Screening of crystals of space group R3m by band gap

Target for this search: a band gap of 2.55 eV, within 0.10 eV, among 14 crystals of space group R3m. The candidates are calculated one by one with PBE+D3 in SIESTA 5.4.2. Prior to these calculations, all structures had been relaxed using PBEsol. The mean atomic mass of each candidate, known beforehand, is given in the table below.

```
candidate     mean atomic mass (u)
Zn4HgTe2Se2S                    91
MgZn3HgS5                       58
AlBN2                           16
MgZn4S5                         45
Ga5AsP4                         55
Zn4HgTe2S3                      81
Zn2TeSe                         84
Mg5Zn3O8                        28
Zn5SeS4                         53
ZnGeN2                          42
In5BiSb4                       127
Mg5SeS4                         33
Hg2TeSe                        152
In4AsP3                         78
```

For crystals of space group R3m, previous results indicate that the band gap is mostly smaller when the mean atomic mass is higher. This is used to order the candidates.

Starting with In4AsP3, the result was 0.44 eV.

Too low. Following the rule of thumb, AlBN2 was chosen next for its lower mean atomic mass of 16 u, and it gave 3.15 eV.

A linear estimate from the last two results placed the target at a mean atomic mass of about 30 u. The nearest candidate left was Mg5Zn3O8 (28 u), which gave 2.59 eV.

This identifies the crystal in question, and no further candidates were examined.